For a set of 11 crystals that contain tungsten, the task is to find one with a longitudinal speed of sound of 5.3 km/s, within 0.1 km/s. Candidates are calculated one by one with PET-OMat-S in UPET.

For every candidate, the mean atomic mass is known beforehand, as shown below.

```
candidate	structure	mean atomic mass (u)
TiW5N6	C2/m	87.59
NbCrW2P2	P4mm	95.75
Ti2TaWN2	P4mm	81.42
TaVWC2	R3m	87.95
HfTiNbWN4	P2/m	69.89
Co2W	cubic Laves	100.57
WSn3O8	Immm	55.66
CrW2MoN4	P3m1	71.46
NbWSiC	Pmm2	79.21
TiAl2W3C2	P3m1	84.67
ZrHfW2Si4	Pm	93.72
```

Earlier results for crystals that contain tungsten show that those with a higher mean atomic mass mostly have a lower longitudinal speed of sound. This was used to guide the choice of the next candidate.

1. For the first candidate, TiW5N6, the result is 5.5 km/s.
2. Too high, so a crystal with a higher mean atomic mass is tried: ZrHfW2Si4, at 93.72 u, which gives 5.5 km/s.
3. The result is above the target, so we choose a crystal with a higher mean atomic mass, namely Co2W (100.57 u). It gives 5.3 km/s.

The result for Co2W, 5.3 km/s, is close enough to 5.3 km/s, and the search ends here.